Task: which of 10 crystals that contain nitrogen has an effective electron mass of 0.072 mₑ, within 0.010 mₑ? We calculate the effective electron mass with LDA in CP2K, one candidate at a time.

Earlier calculations give the minimum direct gap of each candidate. The table lists them.

```json
[
  {"candidate": "Si2GeSn3N8", "structure": "Cm", "minimum direct gap (eV)": 1.42},
  {"candidate": "InAlN2", "structure": "Pca2_1", "minimum direct gap (eV)": 1.71},
  {"candidate": "Ca2NCl", "structure": "R-3m", "minimum direct gap (eV)": 2.26},
  {"candidate": "ScAl2N3", "structure": "I-4m2", "minimum direct gap (eV)": 2.36},
  {"candidate": "Al3P2N", "structure": "I-4m2", "minimum direct gap (eV)": 0.85},
  {"candidate": "ScAlGaN3", "structure": "Imm2", "minimum direct gap (eV)": 1.98},
  {"candidate": "Ga7As2P3N2", "structure": "Cm", "minimum direct gap (eV)": 0.43},
  {"candidate": "YScGa2N4", "structure": "Cm", "minimum direct gap (eV)": 1.44},
  {"candidate": "GaN", "structure": "P-6m2", "minimum direct gap (eV)": 1.80},
  {"candidate": "YAlN2", "structure": "C2/m", "minimum direct gap (eV)": 1.44}
]
```

This rule holds for crystals that contain nitrogen in earlier results: if the minimum direct gap is larger, the effective electron mass is mostly larger too. It guides the search.

Candidate 1 is Al3P2N. We get an effective electron mass of 0.250 mₑ. The value is above the target. So the next crystal should have a smaller minimum direct gap. Ga7As2P3N2 has 0.43 eV, and it gives 0.072 mₑ. This value is close enough to 0.072 mₑ. We have found our crystal.